We need the pressure that brings the lattice parameter c of InCuAg (P-6m2) to 10.94 Å, within 0.01 Å. Runs are made with PBEsol in VASP 6.6.1. Runs are possible at 0, 3, 6 and 9 GPa only.

First run, at 0 GPa: 11.05 Å. The last result was too high. The next step follows because pressure usually shortens the lattice parameters. It is 6 GPa, which gives 10.85 Å. The last two points, joined by a straight line, hit the target near 3.3 GPa. Next run: 3 GPa. Result: 10.94 Å. The target was 10.94 Å. This result is within the tolerance, so the search stops.